### Finding the biaxial strain in its plane that gives IrAsI (single layer) a chosen mean nearest-neighbour distance

The question is which biaxial strain in its plane brings the mean nearest-neighbour distance of IrAsI (single layer) to 2.539 Å, within 0.002 Å. Calculations with LDA in GPAW answer it. Runs are possible only at -3, -1.5, 0, +1.5 and +3 %.

First setting: −3 %. Result: 2.512 Å.

So far the result is too low. Since stretching a crystal usually moves its atoms apart, the next setting is −1.5 %. It gave 2.520 Å.

Fitting a straight line to the last two points puts the target at about +2.1 %. The run at +1.5 %, the nearest option, gives 2.539 Å.

This is close enough to 2.539 Å. The search is complete.